Which of 12 films that contain nitrogen reaches an ionisation energy of 6.529 eV, within 0.200 eV? Candidates are calculated one after another with r2SCAN in GPAW.

Earlier calculations give the band gap for each candidate:

| candidate | crystal structure | film | band gap (eV) |
|---|---|---|---|
| In3AsPN(11-20) | P3m1 | 6.0 Å | 0.7 |
| HfNbNO3(100) | P2_1 | 5.0 Å | 2.7 |
| B3P2N(100) | Imm2 | 7.5 Å | 1.2 |
| Sr4CoCuN4(100) | C2/m | 6.2 Å | 0.2 |
| YN(110) | rock salt | 6.9 Å | 1.2 |
| Ge3N4(0001) | P6_3/m | 7.7 Å | 1.2 |
| NaNO2(010) | Imm2 | 13.5 Å | 2.3 |
| Sr3CrN3(0001) | P6_3/m | 5.2 Å | 0.5 |
| H4BrN(110) | P-43m | 5.6 Å | 4.5 |
| Si2N2O(110) | Cmc2_1 | 18.9 Å | 4.4 |
| YScInN3(010) | Imm2 | 9.4 Å | 1.7 |
| ZnGeN2(11-20) | R3m | 8.0 Å | 0.6 |

The choice is guided by earlier results for films that contain nitrogen: where the band gap is larger, the ionisation energy is mostly higher as well.

Starting with Ge3N4(0001), the calculated ionisation energy is 6.166 eV. NaNO2(010) follows, chosen for its larger band gap of 2.3 eV. Result: 6.570 eV. With this result inside the tolerance, this crystal is the answer. The search ends.